At which strain along [001] under uniaxial stress does the transverse strain of WMoSi4 (C2/m) reach 0.313 %, within 0.060 %? Calculations with PET-MAD-S 1.6 in UPET answer this. Only the values -3, -1.5, +1.5 and +3 % can be sampled in the calculations.

The search begins at -3 %, which gives 0.607 %. The last value was too high. It is known that a crystal that is stretched in one direction usually shrinks across it. This points to +1.5 % as the next setting. The run gave -0.296 %. From a straight line through the last two points, the target lies at about -1.5 %. The run at -1.5 % gives 0.294 %. The result is within the tolerance, so the search stops. In total we made three runs.